# B6PN5 (P-62m): pressure for a specified lattice parameter a

At which pressure does B6PN5 (P-62m) have a lattice parameter a of 4.558 Å, within 0.001 Å? This is determined with rev-vdW-DF2 calculations in VASP 6.6.1. The answer must come from runs at 0, 1.5, 3, 4.5 and 6 GPa, since these are the only settings that can be computed.

Run 1 is at 0 GPa: 4.569 Å. The value is too high. Since pressure usually shortens the lattice parameters, the next run uses 1.5 GPa, which gives 4.562 Å. A linear estimate from the last two runs puts the target at about 2.4 GPa. The run at 3 GPa, the closest setting, gives 4.556 Å. Look at 1.5 GPa and 3 GPa. No other setting lies between them. The target of 4.558 Å falls between their results. But both results miss the tolerance. So the search ends with 3 GPa as the closest, at 4.556 Å. Drawing a straight line between the two results gives about 2.5 GPa.